Mean nearest-neighbour distance of AlBPN (P3m1) as a function of thickness of a film with (11-20) faces

Question: at which thickness of a film with (11-20) faces does the mean nearest-neighbour distance of AlBPN (P3m1) reach 1.7169 Å, within 0.0020 Å? We answer this with PET-OMat-S calculations in UPET. The list of possible settings is fixed: 4.8, 6.3, 7.9 and 9.5 Å. Runs at other settings are not possible.

At 6.3 Å, the first calculation gives 1.7015 Å.

This is too low. One run does not show which way to go, so we try 7.9 Å next. It gives 1.7174 Å.

The target is met at 7.9 Å, which gives 1.7174 Å. The search took two runs.